The question is which of 9 crystals of space group P1 that contain phosphorus has a bulk modulus of 160.5 GPa, within 4.0 GPa. The bulk modulus was calculated for one candidate at a time, with PET-MAD-S 1.6 in UPET. Listed here is the volume per atom of each candidate, as obtained in earlier calculations.

```
candidate      volume per atom (Å³)
Al5InSbAs3P2                   24.0
Zn2Sn2SbAsP2                   25.3
Zn2Si2SbAsP2                   21.5
Nb4AsP3                        16.4
Zn2Pb2SbAsP2                   26.6
In10Sb3As6P                    29.9
Ga4In4As3P5                    23.8
Ga2In4Sb3AsP2                  28.4
Zn2Ge2SbAsP2                   22.5
```

For crystals of space group P1 that contain phosphorus, previous results indicate that the volume per atom and the bulk modulus tend to move in opposite directions: where the volume per atom is larger, the bulk modulus is mostly lower. This informs the order of candidates. The first candidate is Al5InSbAs3P2, with a calculated bulk modulus of 65.8 GPa. That is too low, so the next candidate should have a smaller volume per atom: Nb4AsP3, at 16.4 Å³. It gave 166.1 GPa. The value is too high. Moving to a larger volume per atom, the next candidate was Zn2Si2SbAsP2, with 21.5 Å³, and it gave 70.8 GPa. After three runs, the search has not found a suitable crystal. The results and the guiding rule place the wanted volume per atom between 16.4 Å³ and 21.5 Å³, yet no candidate left to try lies in that interval. The nearest value came from Nb4AsP3, with 166.1 GPa.